Using VASP with vdW-DF-cx, we search for the biaxial strain in the (0001) plane that brings the mean nearest-neighbour distance of SiGe (wurtzite) to 2.4370 Å within 0.0010 Å. Calculations are available only at 0, +1.2, +2.4 and +3.6 %.

A first calculation at 0 % yields 2.4119 Å. The result so far is too low. Given that stretching a crystal usually moves its atoms apart, +2.4 % is run next and yields 2.4368 Å. This is within tolerance, and the search ends.